Among 9 crystals that contain selenium, I looked for one with a band gap of 0.65 eV to within 0.04 eV. The calculations were done with sX-LDA in VASP, one candidate at a time. We already have the volume per atom of each candidate from earlier calculations. I have listed them here:

```
candidate   structure  volume per atom (Å³)
TlCd2AgSe4      I-42m                  28.1
Ga2TeSe          P3m1                  26.7
HgCdSe2            Cm                  28.3
InCd2AgSe4      I-42m                  27.6
Al2TeSe          P3m1                  26.9
Y2Se3           P-3m1                  25.5
ZnCd2HgSe4         Cm                  26.7
In2TeSe          P3m1                  31.6
ZnCdSe2            Cm                  25.2
```

Earlier results for crystals that contain selenium show that those with a larger volume per atom mostly have a smaller band gap, so I used that to guide the choice. I started with Ga2TeSe, which gave 0.90 eV. Too high, so the search moved to a larger volume per atom. The next candidate, InCd2AgSe4 with 27.6 Å³, gave 1.12 eV. With InCd2AgSe4, the result went the wrong way, which shows that the volume per atom doesn't decide everything. I continued the search. Since the result is above the target, I moved to a larger volume per atom and took HgCdSe2 (28.3 Å³), which gave 0.59 eV. A straight line through the last two results puts the target at a volume per atom of about 28.2 Å³. Of the candidates left, TlCd2AgSe4 comes nearest, at 28.1 Å³, and it gave 0.67 eV. Since that is close enough to 0.65 eV, this crystal is the one the search was meant to find, and the search ends after four runs.